Which of these 12 crystals that contain tin comes to a band gap of 2.17 eV, within 0.09 eV? Each is calculated in turn with HSE06 using VASP 6.6.1. Before these calculations, the crystal structures had been relaxed with r2SCAN+rVV10. The table below gives the known mean atomic mass of every candidate.

| candidate | mean atomic mass (u) |
|---|---|
| SnS (Cmc2_1) | 75.38 |
| SnTe2 (P6_3mc) | 124.64 |
| GeSnO4 (P-3m1) | 42.56 |
| Sn4TeS7 (R3m) | 68.91 |
| TiSn2Se3S3 (Cm) | 68.71 |
| Sn2SeS (Pmn2_1) | 87.11 |
| SnPbBr2O2 (P4mm) | 86.29 |
| SnS2 (CdI2 type) | 60.94 |
| SnSb2TeSe3 (P1) | 103.82 |
| GeSnO2 (P4/nmm) | 55.83 |
| Sn3Bi6Te11Se (Cm) | 147.27 |
| SnPbTeSe (Pm) | 133.12 |

For crystals that contain tin, previous calculations show a trend: as the mean atomic mass rises, the band gap mostly falls. A higher mean atomic mass therefore suggests a smaller band gap.

Starting with SnTe2, we obtain a band gap of 0.00 eV. Since the value falls short of the target, TiSn2Se3S3 follows, with a lower mean atomic mass of 68.71 u. It yields 0.75 eV. Too low. The next candidate should have a lower mean atomic mass, so we take GeSnO2 (55.83 u). Its result is 1.25 eV. This is too low, so a crystal with a lower mean atomic mass is next: GeSnO4, with 42.56 u. It gives 3.67 eV. No crystal meeting the condition was found in four runs. Taken together with the guiding rule, the results narrow the wanted mean atomic mass to the interval between 42.56 u and 55.83 u. The untried candidates all lie outside it, so the search ends. The closest value obtained was 1.25 eV, for GeSnO2.